**The pressure needed for a target lattice parameter c in Al3B5N8 (Pmm2)**

Goal: find the pressure that brings the lattice parameter c of Al3B5N8 (Pmm2) to 9.697 Å, give or take 0.002 Å. Method: rev-vdW-DF2, code: Quantum ESPRESSO. Calculations can be done at 0, 1.5, 3, 4.5 and 6 GPa, and at no other setting.

We start at 0 GPa and get 9.707 Å. The value so far is too high. Since pressure usually shortens the lattice parameters, the next setting to try is 1.5 GPa, which gives 9.696 Å. 9.696 Å at 1.5 GPa meets the target of 9.697 Å, so we stop here after two runs.